# Finding the share of O replaced by S that gives MgAl2O4 (Cmcm) the wanted lattice parameter b

Goal: the share of O replaced by S that brings the lattice parameter b of MgAl2O4 (Cmcm) to 9.36 Å, within 0.02 Å. Each run is a calculation with PET-MAD-S 1.6 in UPET. The setup allows runs at 0, 2.5, 4.17 and 6.25 %, with no settings in between or beyond these.

The first run, at 0 %, gives 9.18 Å.

The value from the first run, taken at an end of the range, was too low. The settings left to try all lie on the same side of it. Of these, 4.17 % is next, with a result of 9.37 Å.

With this result inside the tolerance, the search is complete after two runs.

By interpolation, the value would be exactly 9.36 Å near 3.95 %.